Determination of the strain along the line at right angles to a shortest lattice vector under uniaxial stress at which InSe (single layer) attains a target minimum direct gap

Target: a minimum direct gap of 1.312 eV (tolerance 0.010 eV) for InSe (single layer), adjusted through the strain along the line at right angles to a shortest lattice vector under uniaxial stress. Method: PBE+D3(BJ), GPAW. Structural relaxation was carried out beforehand with PBE. The computed settings are restricted to -1.6, -0.8, 0, +0.8 and +1.6 %.

At -1.6 %, the first calculation yields 1.520 eV. A value that is too high at the very end of the range leaves only the settings on one side to be tried, and the search accordingly moved to -0.8 %, where the result was 1.472 eV. Drawing a straight line through the last two points places the target at about +1.87 %. The run at +1.6 %, the nearest available setting, gives 1.318 eV. This is within the tolerance, and the search ends after three runs.